This section looks for a crystal among 10 crystals of space group P4/mmm that contain bromine whose band gap is 0.441 eV, within 0.060 eV. Candidates are calculated one after another with SCAN in VASP. The table below lists the mean nearest-neighbour distance of each candidate, taken from earlier calculations.

| candidate | mean nearest-neighbour distance (Å) |
|---|---|
| CsGeI2Br | 3.11 |
| RbPbI2Br | 3.30 |
| Ca2SnPBr3 | 2.93 |
| K2PdBr4 | 2.72 |
| CsSnBrCl2 | 3.04 |
| Mg2SnPBr3 | 2.80 |
| KBaI2Br | 3.50 |
| CsSnI2Br | 3.26 |
| CsPbI2Br | 3.30 |
| KCdI2Br | 3.08 |

Among crystals of space group P4/mmm that contain bromine, a larger mean nearest-neighbour distance has mostly gone with a larger band gap in earlier results, and the search uses this as a guide.

1. A first calculation for RbPbI2Br yields a band gap of 1.552 eV.
2. With the result too high, KCdI2Br follows, having a smaller mean nearest-neighbour distance of 3.08 Å. It gives 0.400 eV.

With this result, the search has found its crystal.